Tuning the mean nearest-neighbour distance of InGaZnO4 (R3m) by biaxial strain in the (11-20) plane

Which biaxial strain in the (11-20) plane gives InGaZnO4 (R3m) a mean nearest-neighbour distance of 1.956 Å, within 0.001 Å? Runs with PBEsol in VASP are used to find it. Runs are available only at -3, -2, -1 and 0 %.

Starting at -2 %, the calculation gives 1.965 Å.

So far the result is too high. Because stretching a crystal usually moves its atoms apart, the search moved to -3 %. That run gave 1.956 Å.

The search finished after two runs. The last result is within the tolerance.